This memo describes a search for the pressure at which TiNiSi4 (Amm2) has a mean nearest-neighbour distance of 2.4495 Å, with a tolerance of 0.0009 Å. The calculations use MACE-MPA-0 in MACE. Calculations are available only at the following settings: 0, 2.5, 5 and 7.5 GPa.

The starting point is 0 GPa. The result there is 2.4564 Å. At this stage the result is too high. It is known that pressure usually brings the atoms closer together. The search therefore moves to 5 GPa, where the value is 2.4434 Å.

The linear estimate based on the last two runs is approximately 2.7 GPa. The closest setting that can be used is 2.5 GPa, and it yields 2.4493 Å. This satisfies the tolerance, and the search is concluded.